This section looks for a volume per atom of 15.6 Å³, within 0.3 Å³, among 8 crystals of three elements. We compute the volume per atom of each candidate separately, with PBEsol in Quantum ESPRESSO. The table below gives the known mean atomic mass of each candidate.

| candidate | structure | mean atomic mass (u) |
|---|---|---|
| KIO3 | P2_1/m | 42.8 |
| CdHg3S4 | Pm-3m | 105.3 |
| MgCdO2 | P-4m2 | 42.2 |
| AlGaO3 | Imma | 28.9 |
| KAuO | P6_3/mmc | 84.0 |
| Mg3TeC | Pm-3m | 42.5 |
| AlCoCu | Imma | 49.8 |
| CoPt2Si6 | Immm | 68.6 |

The choice follows a trend seen in earlier results for crystals of three elements. Those with a higher mean atomic mass mostly have a larger volume per atom.

The first candidate is CdHg3S4. Its volume per atom comes out at 20.2 Å³. This lies above the target. We therefore try KAuO, whose mean atomic mass is lower, at 84.0 u. Its result is 19.3 Å³. Since the result is too high, AlCoCu comes next. Its mean atomic mass of 49.8 u is lower. The calculation gives 12.2 Å³. A straight line through the last two results puts the target at a mean atomic mass of about 66.2 u. Of the crystals left, CoPt2Si6 comes nearest, with 68.6 u. It gives 14.6 Å³. The search aimed at 15.6 Å³. From the results and the guiding rule, the mean atomic mass of the wanted crystal should fall between 68.6 u and 84.0 u. No untried candidate lies there. The value for CoPt2Si6, 14.6 Å³, came closest. The search therefore ended without a result.